We seek the pressure at which the mean nearest-neighbour distance of SrSc2SnO6 (R32) reaches 2.0337 Å within 0.0010 Å, using calculations with PBE in VASP 6.6.1. Runs exist for 0, 4, 8 and 12 GPa and for no other setting.

The first run, at 4 GPa, gives 2.0422 Å.

The value so far is too high. Since pressure usually brings the atoms closer together, the next setting is 12 GPa, which gives 2.0246 Å.

A linear estimate from the last two runs puts the target at about 7.9 GPa. The nearest setting available is 8 GPa, which gives 2.0331 Å.

This is within tolerance of the target, and the search ends.